I looked for the biaxial strain in the (001) plane that brings the maximum atomic spin moment of Ti3WO8 (C2/m) to 0.83 μB, within 0.01 μB, using r2SCAN in VASP 6.6.1 and trying one setting after another. Bear in mind that the calculations can be set up at -1, 0, +1 and +2 % and at no other settings.

The first run, at 0 %, gave 0.92 μB. The value was too high. A single run says nothing about the direction, so the second run went to -1 %, where the result was 0.83 μB. Since this lies within the tolerance, the search was complete after two runs.